### Finding the pressure at which AlSb (zinc blende) attains a chosen minimum direct gap

At what pressure does AlSb (zinc blende) reach a minimum direct gap of 2.172 eV, within 0.010 eV? I addressed this with a series of rSCAN calculations in GPAW 26.7.0. Calculations can be carried out only at the following settings: 0, 0.5, 1 and 2 GPa.

The initial calculation at 0 GPa resulted in 2.026 eV.
My first run, at an end of the range of settings, fell short of the target. With every remaining setting on one side of it, I continued with 0.5 GPa and obtained 2.101 eV.
A linear estimate from the last two runs places the target near 0.97 GPa. I therefore ran at 1 GPa, the closest setting available, and obtained 2.174 eV.
This is close enough to 2.172 eV to fall within the tolerance, so no further runs were needed.